The aim is the biaxial strain in the (0001) plane giving MoN (WC type) a density of 8.93 g/cm³, within 0.01 g/cm³, found by r2SCAN calculations in VASP 6.6.1. The runs are restricted to 0, +0.8, +1.6 and +2.4 %.

The search starts at 0 %, with 9.03 g/cm³. It is known that stretching a crystal usually lowers its density. As the value obtained so far is too high, +1.6 % is chosen next and yields 8.83 g/cm³. A straight line through the last two runs reaches the target at about +0.80 %, and the nearest available setting, +0.8 %, gives 8.93 g/cm³. The target of 8.93 g/cm³ is thus met within the tolerance.